For Zn2Cd2Te2SeS (Amm2), which biaxial strain in the (001) plane brings the mean nearest-neighbour distance to 2.509 Å, within 0.001 Å? We calculate it with Stillinger-Weber, using LAMMPS 22 Jul 2025. The available runs are at -2.4, -1.6, -0.8 and 0 % only.

Starting from 0 %, we obtain 2.524 Å. So far the result is too high. The physics helps here: stretching a crystal usually moves its atoms apart. Following that, we run -1.6 % and obtain 2.509 Å. The result matches 2.509 Å within the tolerance, which ends the search after two runs.